FeCoO2 (P4/mmm): vary biaxial strain in the (001) plane until the volume per atom is 9.364 Å³ (tolerance 0.010 Å³). Calculated with PBEsol using VASP. Runs are available only at -1.5, -0.75, 0, +0.75 and +1.5 %.

Initial setting +1.5 %, result 9.499 Å³. Value so far is too high. Since stretching a crystal usually gives it more volume, the next setting is +0.75 %, which gives 9.427 Å³. A line through the last two results gives about +0.09 %. Nearest setting is 0 %, result 9.358 Å³. That meets the tolerance. No further runs needed.